The goal is to find, among 9 crystals of space group P4/nmm, a crystal whose band gap is 1.048 eV to within 0.100 eV. The band gap was computed with r2SCAN+D3(BJ) in GPAW 26.7.0, candidate by candidate.

The table below lists the volume per atom of each candidate, as known from earlier calculations.

```
candidate  volume per atom (Å³)
CsNaS                     29.59
KCuTe                     26.20
PbO                       19.97
SnO                       17.11
SrBiS2F                   22.63
ZnSn2O3                   16.67
ZrSiTe                    22.21
RbLiSe                    25.87
KNaTe                     33.88
```

What helps here is that, in earlier results for crystals of space group P4/nmm, a larger volume per atom has mostly come with a larger band gap. So the volume per atom can guide which one to check. ZnSn2O3 comes first, at 0.000 eV. That's too low, so next is a crystal with a larger volume per atom: ZrSiTe, at 22.21 Å³. It gives 0.000 eV. Too low. Moving to a larger volume per atom, the next candidate is KCuTe (26.20 Å³), which gives 1.032 eV. It's within the tolerance, so this is the one. Total: three runs.